Matching a target band gap within a set of crystals of space group P4mm that contain oxygen

The goal is a band gap of 0.40 eV, within 0.10 eV, among 10 crystals of space group P4mm that contain oxygen. The candidates are calculated one by one with vdW-DF-C09 in SIESTA 5.4.2. For each candidate, the formation energy is known from earlier work, and the table below summarises it.

```
candidate	formation energy (eV/atom)
ZrHfPb2O6	-2.780
Ba2ZrTiO6	-3.623
Cu2GeSnO4	-0.980
CdSn5O6	-1.396
MgTiO3	-3.019
CuSn5O6	-1.351
ZrSnPb2O6	-2.155
MgSn5O6	-1.666
ZnSn5O6	-1.466
Sr2ZrTiO6	-3.599
```

For crystals of space group P4mm that contain oxygen, earlier results suggest that the formation energy and the band gap mostly move in opposite directions, so those with a higher formation energy tend to have a smaller band gap. This guides the choice. For MgTiO3, the first candidate, the calculation yields 2.67 eV. Because the result is too high, we choose Cu2GeSnO4 next, whose formation energy of −0.980 eV/atom is higher. Its value is 0.00 eV. A straight line through the last two results puts the target at a formation energy of about −1.285 eV/atom. Of the remaining candidates, CuSn5O6 comes nearest with −1.351 eV/atom, and it gives 0.00 eV. Because the result is too low, we choose MgSn5O6 next, whose formation energy of −1.666 eV/atom is lower. Its value is 0.43 eV. This is the crystal we were looking for, so the search ends here, after four runs.